# Screening crystals of space group C2/m for a chosen band gap

Among 10 crystals of space group C2/m, one with a band gap of 3.730 eV is sought. The tolerance is 0.100 eV. Candidates are calculated one after another with HSE06@PBE in GPAW 26.7.0. Before these calculations, all structures were relaxed with PBEsol. For every candidate, the mean atomic mass is already known. It is given in the table below.

```
candidate     mean atomic mass (u)
Ba3Nb4Pb3S16                  73.8
In4GeO8                       50.8
Al4GeO8                       23.7
Ga4GeO8                       36.9
YAl6GaN8                      27.0
Na3ClF2                       23.7
Lu2AlGaO6                     54.3
NaN3                          16.3
Ge2SeS                        64.1
Na6I5Cl                       67.3
```

Among crystals of space group C2/m, a higher mean atomic mass mostly goes with a smaller band gap. The search uses this to pick candidates.

The search starts with NaN3. The result is 5.184 eV. Too high a value calls for a higher mean atomic mass. The next candidate is Ga4GeO8, at 36.9 u. The result is 4.066 eV. This is above the target. The next crystal is In4GeO8, whose mean atomic mass of 50.8 u is higher. It gives 2.629 eV. This search found no crystal that meets the target of 3.730 eV. After three runs, the expected mean atomic mass lies between 36.9 u and 50.8 u. None of the candidates not yet tried has a value there. The closest result came from Ga4GeO8, at 4.066 eV.